Working out the pressure needed for a given volume per atom in Au4SnPbP4 (Amm2)

The question was at which pressure the volume per atom of Au4SnPbP4 (Amm2) would reach 21.14 Å³, within 0.05 Å³, and we answered it with PBE calculations in Quantum ESPRESSO. Only the settings 0, 1, 2 and 4 GPa are admissible for the calculations.

At 0 GPa, the starting point, the calculation gave 21.37 Å³.

At this point the value was too high. We knew that pressure lowers the volume per atom, so we moved to 2 GPa, which gave 20.87 Å³.

From the last two runs, a linear estimate gave about 0.9 GPa. We could not run exactly there, so we took 1 GPa and got 21.12 Å³.

That was within the tolerance, so we stopped there.